Calculations with MACE-MPA-0 in MACE 0.3.16 are used to find a share of Cd replaced by Mg for ZnCdO2 (P-4m2). At that setting, the mean nearest-neighbour distance should equal 2.035 Å within 0.004 Å. Calculations are available only at the following settings: 0, 33.3, 66.7 and 100 %.

The first setting is 66.7 %. It gives 2.008 Å. The value is below the target. The direction to move is not yet known, so we try 0 %. The result is 2.068 Å. On a linear estimate, the target lies at about 37 %. The nearest setting we can use is 33.3 %. There the value is 2.036 Å. This lies within the tolerance of the target, so the search ends.